The task is to find, among 11 films that contain zinc, a crystal whose band gap is 2.28 eV within 0.08 eV. Each candidate is calculated in turn with PBEsol, using VASP. We begin with the mean nearest-neighbour distance of each candidate, known from previous calculations and set out below.

```
candidate,crystal structure,film,mean nearest-neighbour distance (Å)
MgZnSeS(11-20),R3m,10.0 Å,2.370
ZnSb(010),Pbca,3.8 Å,2.542
CaMnZn2(100),P4/nmm,6.1 Å,2.612
Mg2ZnHg2Te5(010),Cm,4.5 Å,2.670
Zn2SiO4(010),Pbam,14.1 Å,1.840
Zn5Se4S(100),I-4m2,7.9 Å,2.361
Mg2Zn2SeS3(11-20),P3m1,9.8 Å,2.344
SrZn2Sb2(10-11),P-3m1,13.8 Å,2.769
ZnHgSe2(11-20),R3m,10.4 Å,2.469
MgZn3CdSe5(100),Imm2,4.1 Å,2.406
CdZnS2(11-20),P3m1,9.8 Å,2.361
```

In earlier results for films that contain zinc, those with a larger mean nearest-neighbour distance have mostly had a smaller band gap, so we choose candidates with this in mind.

The first candidate is Mg2ZnHg2Te5(010), whose band gap comes out at 1.93 eV.

Since the value is too low, we choose ZnSb(010), with a smaller mean nearest-neighbour distance of 2.542 Å, and obtain 0.91 eV.

Contrary to the rule of thumb, ZnSb(010) takes us further from the target. Clearly the mean nearest-neighbour distance does not settle the matter alone, and we continue. To bring the value up, we move to Mg2Zn2SeS3(11-20), whose mean nearest-neighbour distance of 2.344 Å is smaller. Its result is 2.50 eV.

From a linear estimate, a mean nearest-neighbour distance of about 2.371 Å should hit the target. Of the remaining crystals, MgZnSeS(11-20) is closest at 2.370 Å, and its result is 2.28 eV.

This is the crystal we were looking for, so the search ends here.